**The biaxial strain in the (110) plane at which HfN (rock salt) reaches a desired Drude plasma energy**

At which biaxial strain in the (110) plane does the Drude plasma energy of HfN (rock salt) reach 9.48 eV, within 0.02 eV? Calculations with PBEsol in VASP answer this. Only the settings -1.2, 0, +1.2 and +2.4 % are available for calculation.

At 0 %, the calculation returns 9.40 eV. The value falls short, but a single point gives no direction. A second run at +1.2 % yields 9.22 eV. The last step went the wrong way, so we try −1.2 %, on the other side. It gives 9.47 eV. This one is within the tolerance, and the search finishes.